Crystals that contain titanium: screening by elastic constant C11

Among 13 crystals that contain titanium, one is sought whose elastic constant C11 equals 114 GPa to within 20 GPa. Candidates are calculated in turn with PBEsol, using the unnamed plane-wave code.

For each of the candidates, the mean nearest-neighbour distance is already known from previous calculations and is shown below.

```
candidate              mean nearest-neighbour distance (Å)
TiOs (CsCl type)                                     2.651
Ti3NbN4 (P4/mmm)                                     2.095
TiNbN (P3m1)                                         2.104
Ti2Al3C4 (P6_3/mmc)                                  2.034
HfTi2C2N (I4mm)                                      2.112
YTiGa (P4/nmm)                                       2.816
ZrHf2TiN4 (P4mm)                                     2.178
TiCo (CsCl type)                                     2.548
HfTi3CN3 (P4mm)                                      2.094
TiTaCN (P-6m2)                                       2.183
TiAlCu (half-Heusler)                                2.489
HfTi2NbN4 (P4/mmm)                                   2.139
Cs2TiBr3Cl3 (R3m)                                    2.693
```

The choice follows a trend seen in earlier results for crystals that contain titanium, in which a larger mean nearest-neighbour distance mostly goes with a lower elastic constant C11.

The first candidate is TiTaCN, for which the elastic constant C11 comes out as 524 GPa.

Since the value is too high, YTiGa is calculated next, its mean nearest-neighbour distance (2.816 Å) being larger. The result is 116 GPa.

Its value lies within the tolerance, and this crystal is accordingly the one that was sought. The search required two runs.